Aim: a crystal among 12 crystals that contain indium with a minimum optical phonon frequency of 28.64 cm⁻¹, within 3.00 cm⁻¹. Method: PET-OMat-S in UPET, one candidate at a time. Earlier calculations give the following bulk modulus for the candidates.

| candidate | bulk modulus (GPa) |
|---|---|
| Hf4AlInC2 (P-6m2) | 132.1 |
| GaIn2As2N (P3m1) | 63.3 |
| LiInTe2 (R3m) | 20.4 |
| InAuTe2 (R3m) | 29.5 |
| Al2InAsP2 (I-4m2) | 69.5 |
| GaIn2AsN2 (P3m1) | 86.8 |
| InCuAuBi (P3m1) | 69.8 |
| HfIn2GeO7 (Cm) | 116.7 |
| In2Cu9Sn (P-3m1) | 107.5 |
| Lu3InN4 (P4/mmm) | 162.8 |
| Y2InN3 (I4/mmm) | 147.1 |
| InFe2Co4Ge (P4/nmm) | 169.0 |

For crystals that contain indium, earlier results show the bulk modulus and the minimum optical phonon frequency mostly rising together: a higher bulk modulus, a higher minimum optical phonon frequency. I choose the candidates with this in mind.

My first calculation is for InCuAuBi. It gives 69.12 cm⁻¹.

The value is above the target. I move to InAuTe2, whose bulk modulus is lower (29.5 GPa), and obtain 27.66 cm⁻¹.

With this crystal the target is met, and I end the search after two runs.